The question here concerns CuWO4 (P-1): what pressure brings its lattice parameter b to 4.9707 Å, give or take 0.0030 Å? Calculations with PET-OMat-S, carried out in UPET 0.3.1, provide the answer. For this question we are restricted to runs at 0, 1.5, 3 and 6 GPa.

Starting at 0 GPa, we obtain 4.9999 Å. The result up to this point is too high. It is known that pressure usually shortens the lattice parameters, so the setting has to be shifted accordingly, and with 3 GPa the calculation gives 4.9705 Å. With this result inside the tolerance, the search stops, having taken two runs in total. The runs, interpolated, put the setting for exactly 4.9707 Å at approximately 2.98 GPa.